A search for a set Young's modulus across crystals of space group I4/mmm

We search 10 crystals of space group I4/mmm for a Young's modulus of 195.06 GPa within 8.00 GPa, running PET-OMat-S in UPET on one candidate after another.

The table below lists the volume per atom of each candidate from earlier calculations.

| candidate | volume per atom (Å³) |
|---|---|
| AgRu3 | 14.57 |
| AlMo2 | 15.59 |
| Ca2ZnP2 | 26.08 |
| Y2GaN3 | 13.54 |
| ZrHf3N4 | 11.77 |
| LiHf2 | 20.71 |
| LaMn4Zn8 | 15.01 |
| Ca2PbN2 | 18.00 |
| CrCd2O4 | 12.09 |
| AlCu8 | 12.06 |

Within crystals of space group I4/mmm, a larger volume per atom mostly means a lower Young's modulus, as earlier results show. This trend steers the selection.

The first candidate is Y2GaN3, with a Young's modulus of 238.37 GPa. Too high. The next choice is AlMo2, with a larger volume per atom of 15.59 Å³, and it returns 198.03 GPa. That value meets the target, which identifies this crystal and ends the search.